Among 10 crystals that contain potassium, one with a band gap of 1.7 eV is sought. The tolerance is 0.2 eV. Candidates are calculated one after the other with PBEsol in VASP. Earlier calculations give the formation energy of each candidate. The table lists them.

| candidate | formation energy (eV/atom) |
|---|---|
| Rb3KCl4 (Pm-3m) | -1.974 |
| KMoS2 (P-1) | -0.946 |
| KF (rock salt) | -2.726 |
| KNa4LiSb2 (R-3m) | -0.410 |
| KLaSnBiO6 (F-43m) | -1.852 |
| K2ZnCdBi2 (P-6m2) | -0.246 |
| KLaF4 (P-6m2) | -3.536 |
| K3Ta2NbO9 (P4/mmm) | -2.722 |
| K4ScTaCl12 (R-3m) | -1.858 |
| Rb3KF4 (Pm-3m) | -2.681 |

Among crystals that contain potassium, a higher formation energy mostly goes with a smaller band gap. Earlier results show this. The choice of candidate follows from it.

Rb3KF4 is calculated first. Its band gap is 5.6 eV. This lies above the target. The search moves to a higher formation energy. The candidate is KMoS2 (-0.946 eV/atom), and it gives 0.9 eV. The result is below the target. So a crystal with a lower formation energy comes next: KLaSnBiO6, at -1.852 eV/atom. It yields 0.0 eV. The value for KLaSnBiO6 lies further off than before. Other things besides the formation energy matter. The search proceeds. As the result is too low, Rb3KCl4 is chosen next, its formation energy of -1.974 eV/atom being lower. It produces 4.9 eV. That is too high. The next candidate has a higher formation energy. It is K4ScTaCl12, with a formation energy of -1.858 eV/atom. It gives 1.6 eV. This is the crystal sought. The search is complete.